Among 8 crystals of space group Imm2 that contain nitrogen, one with a lattice parameter a of 3.08 Å to within 0.02 Å was sought. Candidates were calculated one at a time with r2SCAN+D3(BJ) in VASP. The mean atomic mass is already known for every candidate and is listed below.

```
candidate  mean atomic mass (u)
GaB3N4                       20
GaB3As2N2                    35
InB3N4                       25
AgS2N                        46
ScB3N4                       17
AlB3N4                       14
AlB3As2N2                    30
AgNO2                        38
```

Earlier results for crystals of space group Imm2 that contain nitrogen show that those with a higher mean atomic mass mostly have a larger lattice parameter a. This trend guided the choice of candidates. The search opens with ScB3N4, whose lattice parameter a comes out at 2.65 Å. Since the value falls short, a candidate with a higher mean atomic mass comes next. That is AgNO2 (38 u), which gives 3.19 Å. Joining the last two results by a straight line gives an estimated mean atomic mass of about 34 u, and GaB3As2N2, with 35 u, is the closest candidate left. Its result is 3.08 Å. This crystal is therefore the one sought, and the search ends here.